Hunting through crystals that contain tin for a target maximum zone-centre phonon frequency without LO shift

Among 14 crystals that contain tin, I looked for a maximum zone-centre phonon frequency without LO shift of 860 cm⁻¹ to within 20 cm⁻¹, calculating one candidate at a time with MACE-MPA-0+D3(BJ) in MACE 0.3.16.

For each candidate, the bulk modulus is known from earlier calculations. Here are the values.

```
candidate          structure  bulk modulus (GPa)
CdSnO3                   R32               146.6
ZnCdSnO4                Pmma               136.8
ZnSnAsP           I2_12_12_1                74.2
SrSn2PbO6               Pmm2               128.4
Ba2SrSn3O9              Cmmm               141.8
Si5SnC6                 P3m1               206.9
Sr2SnPbO6              Fm-3m               135.1
MgSnS2                  I4mm                59.4
ZrSnS4                  P2/m                47.2
SrSnO3      cubic perovskite               147.7
SnTeO4                  Cmmm               174.6
BaSnO3      cubic perovskite               140.5
ZrSn2Se3S3                Cm                29.8
SrCaSn2O6              Fm-3m               153.1
```

Earlier results for crystals that contain tin show that those with a higher bulk modulus mostly have a higher maximum zone-centre phonon frequency without LO shift, and I used this to guide my choice. I started with SrSn2PbO6, which gives 725 cm⁻¹. The result is below the target, so I picked SrCaSn2O6, whose bulk modulus is higher at 153.1 GPa. It gives 827 cm⁻¹. Falling short of the target, I turned to a crystal with a higher bulk modulus, SnTeO4 at 174.6 GPa. It gives 606 cm⁻¹. That step with SnTeO4 took me further from the target, which shows that the bulk modulus is not everything. The search goes on. Since the value is too low, I chose Si5SnC6, with a bulk modulus of 206.9 GPa, which is higher. The result is 863 cm⁻¹. So this is the crystal the search was meant to find.